To find which of 11 films that contain magnesium has a surface energy within 0.040 J/m² of 0.319 J/m², I calculated the candidates in turn with MACE-MPA-0, using MACE. Earlier calculations give the mean nearest-neighbour distance for each candidate, as follows:

```json
[
  {"candidate": "MgZn2O3(001)", "crystal structure": "Immm", "film": "13.5 Å", "mean nearest-neighbour distance (Å)": 2.11},
  {"candidate": "Mg4InSb(11-20)", "crystal structure": "R-3m", "film": "7.1 Å", "mean nearest-neighbour distance (Å)": 2.90},
  {"candidate": "MgTa2O6(100)", "crystal structure": "P4_2/mnm", "film": "7.1 Å", "mean nearest-neighbour distance (Å)": 1.93},
  {"candidate": "Mg4Ni3(001)", "crystal structure": "C2/m", "film": "16.0 Å", "mean nearest-neighbour distance (Å)": 2.51},
  {"candidate": "MgZnSe2(10-10)", "crystal structure": "R-3m", "film": "6.6 Å", "mean nearest-neighbour distance (Å)": 2.44},
  {"candidate": "MgZn4CdO6(010)", "crystal structure": "Cm", "film": "15.1 Å", "mean nearest-neighbour distance (Å)": 1.99},
  {"candidate": "Mg2CdO3(010)", "crystal structure": "Immm", "film": "8.9 Å", "mean nearest-neighbour distance (Å)": 2.16},
  {"candidate": "MgZn2P2(11-20)", "crystal structure": "P-3m1", "film": "5.9 Å", "mean nearest-neighbour distance (Å)": 2.47},
  {"candidate": "MgTe(11-20)", "crystal structure": "wurtzite", "film": "16.0 Å", "mean nearest-neighbour distance (Å)": 2.78},
  {"candidate": "MgO(110)", "crystal structure": "rock salt", "film": "11.9 Å", "mean nearest-neighbour distance (Å)": 2.07},
  {"candidate": "Mg2Zn(001)", "crystal structure": "C2/m", "film": "21.3 Å", "mean nearest-neighbour distance (Å)": 2.80}
]
```

The choice was guided by earlier results on films that contain magnesium: those with a larger mean nearest-neighbour distance mostly have a lower surface energy.

I began with MgZn4CdO6(010) and found a surface energy of 0.848 J/m². The result exceeded the target, and a candidate with a larger mean nearest-neighbour distance was chosen, MgZnSe2(10-10) at 2.44 Å. This gave 0.307 J/m². So this is the crystal I was looking for, and I stopped after two runs.